We searched 15 crystals that contain tin for one with a volume per atom of 13.13 Å³, within 0.70 Å³, calculating the volume per atom of each candidate in turn with PBE in SIESTA 5.4.2.

Before the search, the mean atomic mass of every candidate was already known. The values are listed here.

```
candidate	mean atomic mass (u)
Sr2RuSnO6 (P4/mcc)	49.10
Cu4SiSnO8 (P2/m)	37.78
ZnSnO2 (R3m)	54.02
SiSn3C4 (P-43m)	54.03
Ti3Sn (Cu3Au type)	65.58
NiCu2Sn (F-43m)	76.12
KSn2Cl5 (I4/mcm)	56.72
Cu3Sn (Pmmn)	77.34
NbSnPb2O6 (P4/mmm)	72.20
CdSnN2 (P3m1)	64.78
AgAu3Sn4 (P2/m)	146.70
CdSnS2 (R-3m)	73.81
TiSi2SnO8 (Cmmm)	29.23
SiSn3 (R3m)	96.05
NiAgAu2Sn2 (Cmcm)	132.99
```

The choice of the next candidate followed earlier results for crystals that contain tin, in which a higher mean atomic mass was mostly accompanied by a larger volume per atom.

The calculation for the first candidate, SiSn3C4, gave 15.01 Å³.

The result was above the target, and we moved to a lower mean atomic mass with Sr2RuSnO6 (49.10 u), which gave 13.26 Å³.

With this result close enough to 13.13 Å³, the search among the crystals was complete.